To find a crystal among 11 crystals that contain sulfur with a band gap of 2.1 eV (within 0.1 eV), I calculated candidates one at a time using rVV10 in Quantum ESPRESSO. Before these runs, all structures were relaxed with r2SCAN.

The table lists the known mean atomic mass for each candidate.

| candidate | mean atomic mass (u) |
|---|---|
| Cd2Hg2TeSeS2 (Amm2) | 112.09 |
| Na2SrGeS4 (I-42m) | 41.81 |
| Na3Y3Se2S4 (P-1) | 51.82 |
| AgGaS2 (I-42d) | 60.43 |
| Na3Y3Se5S (Cm) | 63.55 |
| La2SO2 (P-3m1) | 68.38 |
| AuSbS2 (R3m) | 95.71 |
| CdHg3TeSeS2 (Amm2) | 123.11 |
| CdAg2HgAs2S6 (P1) | 72.58 |
| Nb2CS (P6_3/mmc) | 57.47 |
| GaAuS2 (I-42d) | 82.70 |

The choice is guided by a trend seen in earlier results for crystals that contain sulfur: a higher mean atomic mass mostly goes with a smaller band gap.

I began with AgGaS2 and got a band gap of 1.0 eV.

The value falls short, so the choice falls on Na2SrGeS4, which has a lower mean atomic mass of 41.81 u. It gives 2.5 eV.

The last two results, joined by a straight line, reach the target at a mean atomic mass of about 46.78 u. So next is Na3Y3Se2S4, with 51.82 u, giving 2.1 eV.

With that, the search is over, since this crystal meets the target within tolerance.